### On the choice of strain along [0001] under uniaxial stress for a specified minimum direct gap in Li3AlH6 (R-3)

This section determines, by calculation with PBEsol in VASP 6.6.1, the strain along [0001] under uniaxial stress that gives Li3AlH6 (R-3) a minimum direct gap of 3.65 eV to within 0.01 eV. At settings other than 0, +1, +2 and +3 %, no runs could be done.

A first run is made at 0 %. It gives 3.68 eV.

Since the search began at an end of the range and the result there is too high, only one side of the range is left to examine. The calculation at +2 % gives 3.61 eV.

By a linear estimate based on the last two runs, the target lies at about +0.9 %. The next run is therefore at +1 %, with the result 3.65 eV.

Since this value satisfies the tolerance, the search terminates after three runs.